# Search among crystals of space group P3m1 for a crystal with the wanted Young's modulus

This search goes through 11 crystals of space group P3m1 one at a time, calculating the Young's modulus with SevenNet-0 in SevenNet 0.13.0, until one reaches 59.5 GPa within 10.0 GPa. The table below gives the mean nearest-neighbour distance of every candidate, taken from earlier calculations.

```
candidate   mean nearest-neighbour distance (Å)
CdSiCS                                   2.0898
AlBPN                                    1.7772
TaNbN                                    2.1769
CuAgCl2                                  2.3897
EuZn2AsP                                 2.6074
Zr2HfTi3N6                               2.1937
In4As3P                                  2.6319
Hg6TeSe5                                 2.7237
ZrHfTiN3                                 2.2137
BaGa4Sn                                  2.8818
Zn2SeS                                   2.3946
```

Earlier results for crystals of space group P3m1 show that those with a larger mean nearest-neighbour distance mostly have a lower Young's modulus, which guides the choice here.

Starting with Hg6TeSe5: 22.0 GPa. That is too low, so a crystal with a smaller mean nearest-neighbour distance is next: EuZn2AsP, whose mean nearest-neighbour distance is 2.6074 Å. It gives 58.2 GPa. EuZn2AsP meets the target with 58.2 GPa, after two runs in all.